**A search among crystals that contain bismuth for a given band gap**

The task is to find, among 11 crystals that contain bismuth, one with a band gap of 2.0 eV ± 0.2 eV. Candidates are calculated one by one with r2SCAN in GPAW. For each candidate, the formation energy is already known from earlier calculations. The values follow.

```json
[
  {"candidate": "NaBiF4 (R-3m)", "formation energy (eV/atom)": -2.674},
  {"candidate": "Cs2RbBiF6 (Fm-3m)", "formation energy (eV/atom)": -2.815},
  {"candidate": "Li2ScBiS4 (C2/m)", "formation energy (eV/atom)": -1.441},
  {"candidate": "Bi5Sb3Se12 (Pm)", "formation energy (eV/atom)": -0.361},
  {"candidate": "LiBi (NiAs type)", "formation energy (eV/atom)": -0.193},
  {"candidate": "CoPdBiAs (Pmm2)", "formation energy (eV/atom)": -0.026},
  {"candidate": "GaPbBiTe4 (I-4m2)", "formation energy (eV/atom)": -0.132},
  {"candidate": "BiSeBr (Pnma)", "formation energy (eV/atom)": -0.692},
  {"candidate": "KMgBiH6 (P3m1)", "formation energy (eV/atom)": 0.089},
  {"candidate": "Ba4BiSb (P4/mmm)", "formation energy (eV/atom)": -1.026},
  {"candidate": "In2CdGeBi4 (I-42m)", "formation energy (eV/atom)": 0.023}
]
```

Earlier results for crystals that contain bismuth show that a higher formation energy mostly goes with a smaller band gap. This guides the choice among the candidates.

First comes LiBi, with a band gap of 0.0 eV. Since this falls short of the target, the search moves to a lower formation energy. Ba4BiSb has −1.026 eV/atom and gives 0.0 eV. The result is below the target, so a crystal with a lower formation energy comes next. This is Li2ScBiS4, with −1.441 eV/atom. Its result is 1.8 eV. This crystal meets the target of 2.0 eV. The search stops here.